We want the pressure that brings the mean nearest-neighbour distance of Re (hcp) to 2.7145 Å, with a tolerance of 0.0010 Å. To find it, we run calculations with r2SCAN in GPAW at several settings. Keep in mind that results can be obtained for 0, 2.5, 5 and 10 GPa only, so those are the settings we can check.

Our first try is at 0 GPa, and it comes out at 2.7375 Å. With the result too high, we use a piece of physics: pressure usually brings the atoms closer together. That puts the next setting at 5 GPa, and the calculation gives 2.7259 Å. Drawing a straight line through the last two points, we expect the target near 9.9 GPa. We run the closest setting, 10 GPa, and get 2.7150 Å. That is within the tolerance of the target, so no further runs are needed.